This section searches 10 films with (11-20) faces that contain selenium for one with an ionisation energy of 5.74 eV to within 0.05 eV, calculating the ionisation energy of each candidate in turn with HSE06 in the unnamed code. For each candidate, the band gap from earlier calculations is as follows.

| candidate | crystal structure | film | band gap (eV) |
|---|---|---|---|
| ZnSe(11-20) | R3m | 10.0 Å | 2.89 |
| ZnInAsSe(11-20) | R3m | 4.2 Å | 2.65 |
| GaCdSbSe(11-20) | R3m | 15.1 Å | 1.48 |
| Zn2Cd2SeS3(11-20) | R3m | 10.0 Å | 2.68 |
| Zn4CdTeSe4(11-20) | R3m | 4.1 Å | 3.23 |
| Mg2Zn3TeSe4(11-20) | R3m | 8.2 Å | 2.96 |
| ZnAl4As4Se(11-20) | R3m | 8.0 Å | 1.96 |
| ScInSe2(11-20) | R3m | 5.7 Å | 1.64 |
| Zn2BeTeSe2(11-20) | P3m1 | 6.0 Å | 2.71 |
| Pb5Te3Se2(11-20) | R-3m | 6.7 Å | 0.55 |

In earlier results for films with (11-20) faces that contain selenium, band gap and ionisation energy mostly rise together, with a larger band gap corresponding to a higher ionisation energy. Candidates are chosen accordingly. The search begins with Zn2Cd2SeS3(11-20), for which the calculated ionisation energy is 6.46 eV. Above target, so the next choice is ScInSe2(11-20), with a smaller band gap of 1.64 eV. It yields 5.09 eV. From the last two results, a linear estimate places the target at a band gap of about 2.13 eV. The candidate nearest to this is ZnAl4As4Se(11-20), with a band gap of 1.96 eV. It gives 5.89 eV. Search ended without a match. From the results obtained and the search rule, the wanted crystal should have a band gap between 1.64 eV and 1.96 eV. No untried candidate falls in this interval. Closest result: ZnAl4As4Se(11-20), with 5.89 eV.